Searching among point defects in crystals that contain scandium for a given defect formation energy

Which of 10 point defects in crystals that contain scandium reaches a defect formation energy of 2.171 eV, within 0.100 eV? To answer this, the defect formation energy is calculated with SevenNet-l3i5 in SevenNet, one candidate after another.

For each of the candidates, the outward shift of the neighbours is known from previous calculations, as summarised in the table that follows.

```
candidate  crystal structure                                                               defect  mean outward shift of neighbours (Å)
ScInN2                  R-3m                                         Sc vacancy, cell of 27 atoms                                 0.181
Sc4SeS5                    –                     S vacancy (site 3 of 5), sheet, cell of 29 atoms                                 0.090
ScRu2               P6_3/mmc                           Ru vacancy (site 1 of 2), cell of 35 atoms                                -0.052
YSc6AlN8                C2/m             N vacancy (next to 1 Al, 4 Sc and 1 Y), cell of 31 atoms                                 0.138
ScAlIn2O4              P-3m1                                  Al-on-Sc antisite, cell of 32 atoms                                -0.136
Sc4Ir7Si6              Im-3m                                         Si vacancy, cell of 33 atoms                                 0.105
Ba2ScTaO6             P4/mmm                                  Sc-on-Ba antisite, cell of 30 atoms                                -0.056
Sc5Al3N8               P-6m2                            N vacancy (site 2 of 5), cell of 47 atoms                                 0.070
ScGaN2                  R-3m  N vacancy, +1% biaxial strain in the (0001) plane, cell of 27 atoms                                 0.079
ScPd6Sb               P4/mmm                                         Sc vacancy, cell of 31 atoms                                 0.002
```

The choice of candidates is guided by earlier results for point defects in crystals that contain scandium, in which the defect formation energy is mostly higher where the outward shift of the neighbours is larger. The search opens with the Sc vacancy in ScInN2, for which the defect formation energy comes to 5.942 eV. Since this is too high, a crystal with a smaller outward shift of the neighbours is taken next: the Sc-on-Ba antisite in Ba2ScTaO6, with an outward shift of the neighbours of -0.056 Å, which gives 0.150 eV. From a straight line through the last two results, the target should correspond to an outward shift of the neighbours of roughly 0.027 Å, and the nearest remaining candidate, the Sc vacancy in ScPd6Sb with 0.002 Å, gives 4.032 eV. A linear estimate from the two latest results gives an outward shift of the neighbours of about -0.026 Å for the target, and the Ru vacancy in ScRu2, which at -0.052 Å comes nearest among the remaining crystals, gives 1.417 eV. After four runs, the search ends without a match. Taken together with the rule that guided the selection, the results so far place the wanted crystal at an outward shift of the neighbours between -0.052 Å and 0.002 Å, yet none of the candidates still untried falls within that interval. The closest result obtained was that of the Ru vacancy in ScRu2, at 1.417 eV.